The question is which of 11 crystals that contain aluminium has a band gap of 2.59 eV, within 0.09 eV. We calculate the band gap with r2SCAN in the unnamed plane-wave code, one candidate at a time. From earlier calculations, we already know the mean nearest-neighbour distance of each candidate:

```
candidate    structure  mean nearest-neighbour distance (Å)
HfAlC2           P-6m2                                 2.15
Al3Ga2InN6        P31m                                 1.92
AlIn3As4          P3m1                                 2.57
Al5Mo3          P4/mmm                                 2.69
AlInAs2          I-42d                                 2.51
AlCuRu2        Heusler                                 2.56
Al3GaP2N2       I4/mmm                                 2.30
AlCo2Ni2Si7       Fmm2                                 2.30
Al2Ga3InN6          Cm                                 1.93
Sc2AlIn2N5        C2/m                                 2.18
Sc3AlN4         P4/mmm                                 2.12
```

The choice is guided by earlier results for crystals that contain aluminium, in which a larger mean nearest-neighbour distance mostly came with a smaller band gap.

First we calculate Sc2AlIn2N5. The result is 1.96 eV. We're under the target, so the next candidate should have a smaller mean nearest-neighbour distance. Al2Ga3InN6 has 1.93 Å, and it comes out at 2.26 eV. The result is below the target, so we pick a crystal with a smaller mean nearest-neighbour distance, namely Al3Ga2InN6 at 1.92 Å, and get 2.62 eV. This result falls within the tolerance, which makes this crystal the one being looked for.